# Si (diamond): strain along [001] under uniaxial stress required for a target transverse strain

Calculations with PBE in VASP 6.6.1 determine at which strain along [001] under uniaxial stress the transverse strain of Si (diamond) reaches −0.440 % within 0.040 %. Runs exist for -1.6, -0.8, +0.8 and +1.6 % and for no other setting.

Starting at +0.8 %, the result is −0.213 %. The result is too high. It is known that a crystal that is stretched in one direction usually shrinks across it, which points to +1.6 %. The run at +1.6 % gives −0.419 %. The result matches the target of −0.440 % within tolerance, and no further runs are needed.